# Setting the lattice parameter c of SiSn (wurtzite) by share of Sn replaced by Ge

Calculations with PBEsol in VASP 6.6.1 are used to locate the share of Sn replaced by Ge at which the lattice parameter c of SiSn (wurtzite) equals 6.72 Å to within 0.03 Å. Runs are available only at 0, 16.7, 50, 83.3 and 100 %.

Run 1 at 83.3 %: 6.53 Å. The value falls short of the target. With a single point the direction is unknown, so the next run is at 16.7 %, giving 6.87 Å. The last two results, joined by a straight line, point to about 46 %. We run the nearest available setting, 50 %, and obtain 6.70 Å. The result matches the target of 6.72 Å within the tolerance, so the search stops after three runs.